# Finding the biaxial strain in the (0001) plane that gives Al8AsP7 (R3m) a chosen strain normal to the plane

This search uses PBE in VASP to find the biaxial strain in the (0001) plane at which Al8AsP7 (R3m) reaches a strain normal to the plane of 0.8 % within 0.1 %. The available settings are -1.5, -0.75, +0.75 and +1.5 %. Any answer therefore has to be one of these values.

To start, we try +1.5 %, which gives -0.7 %. The result so far is too low. Since a crystal that is stretched in a plane usually gets thinner across it, the next setting should lie on the side that corrects this, so we ran +0.75 %, which gave -0.4 %. A straight line through the last two runs reaches the target at about -2.25 %. The nearest available setting is -1.5 %, which gives 0.8 %. That is close enough to the target of 0.8 %, and no further runs were needed. In total the search took three runs.